The search looks among 12 crystals that contain silicon for one with a density of 3.15 g/cm³, within 0.30 g/cm³. Each candidate is calculated in turn with PBEsol in GPAW. The mean atomic mass of each candidate is already known. It is listed below.

\begin{tabular}{lrr}
\hline
candidate & structure & mean atomic mass (u) \\
\hline
TiPt7Si5Ge3 & Pm & 110.7 \\
WSiGe & Cm & 94.9 \\
CdCu4HgSi2O8 & Pm & 47.0 \\
SiSn & C2/m & 73.4 \\
Si2Pb3C3 & Pm & 89.2 \\
ZrTi2VSi4 & Pmmm & 43.8 \\
Si3Ge & Cmcm & 39.2 \\
LuPd2Si2 & I4/mmm & 88.8 \\
SnSiO4 & P-3m1 & 35.1 \\
Si2Ge3Sn & C222 & 65.5 \\
Si5Sn & Imm2 & 43.2 \\
ScNbSi4 & F222 & 41.7 \\
\hline
\end{tabular}

For crystals that contain silicon, earlier results link a higher mean atomic mass with a higher density in most cases. The choice of the next candidate followed this rule.

The search starts with CdCu4HgSi2O8. The result is 6.58 g/cm³. This is too high. A crystal with a lower mean atomic mass is next. This is SnSiO4, with a mean atomic mass of 35.1 u. It gives 2.64 g/cm³. A straight line through the two latest results points to a mean atomic mass near 36.6 u. Si3Ge has a mean atomic mass of 39.2 u, the closest among those left. The result is 3.14 g/cm³. The crystal meets the condition. The search took three runs.